To find the biaxial strain in the (0001) plane that gives B2SbN (P3m1) a volume per atom of 12.49 Å³ (within 0.03 Å³), we ran a series of r2SCAN calculations in the unnamed code. Only the settings -1, 0, +1 and +2 % can be used here, so any value in between has to be judged from these runs.

A first calculation at 0 % returns 12.08 Å³. The current value is too low, and stretching a crystal usually gives it more volume. This points to +2 % as the next setting. The run gives 12.48 Å³. That meets the target within the tolerance, which ends the search after two runs.